The aim is to identify the biaxial strain in the (010) plane for which the band gap of AlGa2InP4 (Pm) equals 0.87 eV to within 0.01 eV. This is addressed by calculations with Quantum ESPRESSO 7.5 at the PBEsol level. All calculations were performed on structures previously relaxed with PBE. The settings accessible to the calculations are restricted to 0, +0.5, +1 and +1.5 %.

The first calculation, at +1.5 %, gives 0.81 eV. Since the value at the extreme setting used first was too low, the search was continued on the only remaining side, with +1 %. A value of 0.87 eV was obtained. This result meets the target within the tolerance. The search was accordingly concluded, two runs having been made in all.